Problem: which of 14 crystals that contain tin has a band gap of 1.424 eV, to within 0.100 eV? We calculate the band gap with PBE in VASP 6.6.1, one candidate at a time.

The table lists the mean atomic mass of the candidates, which is known in advance.

| candidate | structure | mean atomic mass (u) |
|---|---|---|
| Rb2SnPbCl6 | P4/mmm | 70.95 |
| K2SrSnCl6 | P4/mmm | 49.72 |
| KScSn2O6 | Amm2 | 41.75 |
| Hf2Ni2Sn | P4/mbm | 118.62 |
| Sr2ZrSnO6 | Fm-3m | 48.12 |
| Cs4ZrSnI12 | R-3m | 125.80 |
| Zn4SiGeSn2O12 | R3 | 39.58 |
| Al2Fe6Si3Sn | P3m1 | 49.33 |
| ZrHf2SnO8 | I-42m | 57.91 |
| AuPtSn8 | C222 | 134.17 |
| LiHgSnSb2 | P-4m2 | 113.95 |
| MgNb2SnO8 | Amm2 | 38.07 |
| CuSn | NiAs type | 91.13 |
| Si3Ge4Sn2C | R3m | 62.42 |

Among crystals that contain tin, a higher mean atomic mass has so far mostly gone with a smaller band gap. This guides the choice of the next candidate.

For CuSn, the first crystal we calculate, the band gap is 0.000 eV. With the value too low, the next choice is K2SrSnCl6, which has a lower mean atomic mass of 49.72 u and gives 1.723 eV. A straight line through the last two results puts the target at a mean atomic mass of about 56.91 u. Of the crystals left, ZrHf2SnO8 comes nearest (57.91 u), and it gives 3.587 eV. This is a step in the wrong direction: ZrHf2SnO8 moved away from the target even though the mean atomic mass suggested otherwise. We carry on. To bring the value down, a higher mean atomic mass was needed. Rb2SnPbCl6, with a mean atomic mass of 70.95 u, came next and gave 1.421 eV. This crystal matches the target of 1.424 eV, and the search ends after four runs.